**Matching a wanted refractive index among crystals that contain oxygen**

The question is which of 12 crystals that contain oxygen reaches a refractive index of 2.423, within 0.030. We answer it by calculating one candidate after the other with PBEsol in Quantum ESPRESSO. Before these calculations, the structures were relaxed with a different method, LDA.

We start from values of band gap that were already calculated for every candidate:

| candidate | band gap (eV) |
|---|---|
| BaZrO3 (cubic perovskite) | 3.2 |
| GeO2 (rutile) | 1.9 |
| MgO (zinc blende) | 3.7 |
| AlAgO2 (R-3m) | 1.0 |
| BaTiO3 (R3m) | 2.2 |
| SiO2 (rutile) | 5.7 |
| K2TaNbO6 (Fm-3m) | 1.8 |
| BaTiO3 (cubic perovskite) | 1.8 |
| BaTiO3 (Amm2) | 2.0 |
| BaTiO3 (P4mm) | 1.8 |
| LiAlO2 (R-3m) | 6.7 |
| HfO2 (rutile) | 4.1 |

A useful guide comes from earlier results for crystals that contain oxygen. Those with a larger band gap mostly have a lower refractive index, so we pick candidates with this in mind. Our first candidate, GeO2, has a refractive index of 2.093. The value lies below the target. Moving to a smaller band gap, we calculate K2TaNbO6, whose band gap is 1.8 eV, and get 2.423. This crystal meets the requirement, which completes the search.